**Finding the pressure at which GaBP2 (P-4m2) reaches a target minimum direct gap**

The task is to bring the minimum direct gap of GaBP2 (P-4m2) to 1.412 eV, within 0.004 eV, by changing the pressure. Each run is a G0W0@PBE calculation in VASP 6.6.1. The structures used here come from an earlier relaxation with PBEsol. We can only run the calculation at 0, 1.5, 3 and 4.5 GPa. No other settings are available.

At 0 GPa, the first run gives 1.440 eV. The first run already sat at an end of the range and came out too high. So the search can only move in one direction. We try 3 GPa next. It gives 1.383 eV. We draw a straight line through the last two results. It meets the target near 1.5 GPa. We run at 1.5 GPa, the closest setting, and get 1.412 eV. This is close enough to 1.412 eV. The search ends after three runs.